Selection of a crystal by mean nearest-neighbour distance from crystals that contain antimony

The aim is to find, among 11 crystals that contain antimony, one with a mean nearest-neighbour distance of 2.333 Å, within 0.020 Å. Candidates are calculated one after the other with PBE in VASP.

The following table gives the mean atomic mass of each candidate, known before the search.

| candidate | mean atomic mass (u) |
|---|---|
| AlGa2Sb2N (Imm2) | 70.7 |
| Fe4SbP (P4mm) | 62.7 |
| Al3InSb2AsP (Pmm2) | 68.1 |
| Bi3Sb5 (Cm) | 154.5 |
| AlGa5Sb5As (Cm) | 88.3 |
| AlSb (zinc blende) | 74.4 |
| Al3Ga2InSb6 (C2) | 88.8 |
| AlGa3Sb2As2 (Fmm2) | 78.7 |
| Ga2BiSb (I-42d) | 117.5 |
| AlIn4Sb5 (Cm) | 109.5 |
| AlGa5SbP5 (Cm) | 54.4 |

For crystals that contain antimony, earlier results link a higher mean atomic mass to a larger mean nearest-neighbour distance in most cases. Candidates are chosen with this in mind. The search starts with Bi3Sb5, which gives 2.974 Å. This is too high, so the next candidate has a lower mean atomic mass: Fe4SbP, with 62.7 u. It gives 2.346 Å. This matches 2.333 Å within the tolerance. The search ends here.